# Search over the share of Sb replaced by As for a target lattice parameter a of MnSb (NiAs type)

The aim of this part was to find the share of Sb replaced by As at which the lattice parameter a of MnSb (NiAs type) reached 3.8219 Å, within 0.0200 Å. To answer this, calculations were run with PBE in CP2K 2026.2. For this question, the available settings were 0, 25, 50, 75 and 100 %, and each run used one of these values.

I started at 25 %, which gave 4.0435 Å. The value was above the target. Since one run could not show the direction, a second run was made at 75 %, which gave 3.8248 Å. As this was close enough to 3.8219 Å, the search was finished.